Screening crystals that contain tantalum for a target density of states near the Fermi level

Which of 13 crystals that contain tantalum has a density of states near the Fermi level of 0.16 states/eV per atom, within 0.02 states/eV per atom? The density of states near the Fermi level is calculated for one candidate at a time with PBEsol in the unnamed plane-wave code. From earlier calculations, the volume per atom of every candidate is already known, as listed below.

```json
[
  {"candidate": "Ta2N", "structure": "P-31m", "volume per atom (Å³)": 13.10},
  {"candidate": "TaMo2", "structure": "Fmmm", "volume per atom (Å³)": 16.02},
  {"candidate": "TaAlC2", "structure": "R-3m", "volume per atom (Å³)": 10.32},
  {"candidate": "TaNbCN", "structure": "Pmm2", "volume per atom (Å³)": 10.95},
  {"candidate": "TiTaAl2", "structure": "P4/mmm", "volume per atom (Å³)": 16.08},
  {"candidate": "Ta4VC5", "structure": "R-3m", "volume per atom (Å³)": 10.53},
  {"candidate": "TiTaVC2", "structure": "R3m", "volume per atom (Å³)": 11.34},
  {"candidate": "TaW2Si6", "structure": "Fmmm", "volume per atom (Å³)": 13.69},
  {"candidate": "HfTaVN3", "structure": "P-6", "volume per atom (Å³)": 10.79},
  {"candidate": "HfTaGe", "structure": "I4/mmm", "volume per atom (Å³)": 17.89},
  {"candidate": "TaNbGe4", "structure": "F222", "volume per atom (Å³)": 15.94},
  {"candidate": "Ta8Au", "structure": "I4/mmm", "volume per atom (Å³)": 17.54},
  {"candidate": "Ta2C", "structure": "CdI2 type", "volume per atom (Å³)": 13.61}
]
```

Since earlier results for crystals that contain tantalum show a higher density of states near the Fermi level mostly where the volume per atom is larger, the candidates are chosen with this in mind.

The first candidate is TiTaAl2, with a density of states near the Fermi level of 0.68 states/eV per atom.

Too high. Moving to a smaller volume per atom, the next choice is TaAlC2 (10.32 Å³), which yields 0.16 states/eV per atom.

The target of 0.16 states/eV per atom is met within the tolerance by this crystal, and no further candidates are needed.